Among 8 films that contain zinc, we looked for an ionisation energy of 6.059 eV, within 0.060 eV. The ionisation energy was computed with PW91 in SIESTA for one candidate at a time. Structural relaxation had been done with PBEsol before these calculations.

The candidates and their band gap, taken from earlier calculations, are given below.

| candidate | crystal structure | film | band gap (eV) |
|---|---|---|---|
| ZnSnSbAs(11-20) | R3m | 10.6 Å | 0.422 |
| VZn2BAs4(100) | I-4 | 5.3 Å | 0.292 |
| MgZnO2(100) | Pmn2_1 | 9.8 Å | 2.275 |
| Mg2Zn3Se2S3(11-20) | R3m | 3.9 Å | 3.304 |
| V2Zn2O7(110) | C2/m | 5.0 Å | 2.425 |
| K4ZnAsP(11-20) | R3m | 14.1 Å | 0.545 |
| MgZnCd2S4(11-20) | P3m1 | 10.0 Å | 2.337 |
| ScZnInO4(11-20) | R3m | 6.8 Å | 1.960 |

For films that contain zinc, earlier results show that the ionisation energy is mostly higher where the band gap is larger. The search made use of this. ScZnInO4(11-20) was calculated first. It gives 5.392 eV. To raise the result, we chose V2Zn2O7(110), whose band gap is larger (2.425 eV). This gives 7.353 eV. The linear estimate for the band gap is 2.118 eV. Among those left, MgZnO2(100) is closest, at 2.275 eV. Its value is 5.698 eV. The value is too low. The next candidate, MgZnCd2S4(11-20), has a larger band gap of 2.337 eV and gives 6.067 eV. Its value matches 6.059 eV within the tolerance, so this crystal is the one we looked for.